# Searching among crystals of four elements for a crystal with a chosen effective hole mass

Among 10 crystals of four elements, one with an effective hole mass of 0.442 mₑ within 0.070 mₑ is sought. The calculations use PBEsol in VASP, one candidate at a time. Listed here is minimum direct gap for the candidates, as found in earlier calculations.

<table>
<tr><th>candidate</th><th>minimum direct gap (eV)</th></tr>
<tr><td>LuYAl2O6 (I-42m)</td><td>3.75</td></tr>
<tr><td>Zr2SiGeO8 (P3)</td><td>4.72</td></tr>
<tr><td>MgPb4SeS4 (Cm)</td><td>0.79</td></tr>
<tr><td>Na3CaYSe4 (P-43m)</td><td>2.67</td></tr>
<tr><td>ZrHfTi2O8 (Cmm2)</td><td>2.42</td></tr>
<tr><td>BaLiTeF (P4/nmm)</td><td>2.55</td></tr>
<tr><td>TaAlPb2O6 (Pmm2)</td><td>1.47</td></tr>
<tr><td>LiZnAgS2 (I-4m2)</td><td>0.81</td></tr>
<tr><td>Li3TaTe2Se2 (Cmm2)</td><td>2.30</td></tr>
<tr><td>Zr2HfTiO8 (Cmm2)</td><td>2.63</td></tr>
</table>

The choice of candidates draws on earlier results for crystals of four elements, in which those with a larger minimum direct gap mostly show a larger effective hole mass.

Starting with Li3TaTe2Se2, the calculation gives 1.097 mₑ.

Too high. Next is TaAlPb2O6, whose minimum direct gap of 1.47 eV is smaller, with a result of 0.463 mₑ.

This crystal is the one that was looked for, and the search ends here.